The task is to locate the biaxial strain in the (0001) plane for which the Fermi velocity of PtTe (R-3m) equals 8.260 ×10⁵ m/s, with a tolerance of 0.009 ×10⁵ m/s. All runs use PBE+D3(BJ) in VASP. Runs can be carried out at -1, 0, +1 and +2 %, and at no other settings.

The first run, at 0 %, gives 8.219 ×10⁵ m/s. Too low a value after one run leaves the direction open, so +1 % is tried next and gives 8.165 ×10⁵ m/s. According to a linear estimate from the last two runs, the target lies at about −0.8 %. A run at the nearest available setting, −1 %, gives 8.265 ×10⁵ m/s. The result is close enough to the target value of 8.260 ×10⁵ m/s, so the search ends after three runs.